### Search among crystals that contain ruthenium for a given density

We search 13 crystals that contain ruthenium for a density of 10.6 g/cm³, within 0.3 g/cm³. One candidate is calculated at a time, with SevenNet-0 in SevenNet. Known mean atomic mass of each candidate:

```
candidate           mean atomic mass (u)
Ba2TiRuO6 (Fm-3m)                     52
RhRu3 (P-6m2)                        102
Ni4RuSi10 (R-3m)                      41
CoNiPtRu (P4mm)                      103
RhRu2 (C2/m)                         102
ZrRuMo4N6 (P3m1)                      55
CoNiRu2 (P-6m2)                       80
Al2NiRu (P4/mmm)                      53
Ni2RuSi6 (P-3m1)                      43
Mn6PdRuN2 (P4/mmm)                    57
Sr2HfRuO6 (I4/m)                      55
Ru5Mo3 (R32)                          99
Co2NiRuSi8 (R3m)                      42
```

The search relies on a rule for crystals that contain ruthenium. From earlier results, those with a higher mean atomic mass mostly show a higher density.

1. First we calculate ZrRuMo4N6. The density is 8.7 g/cm³.
2. The result is below the target. Next is CoNiRu2, whose mean atomic mass is higher, at 80 u. It gives 10.6 g/cm³.

This is the one that was looked for. The search stops after two runs.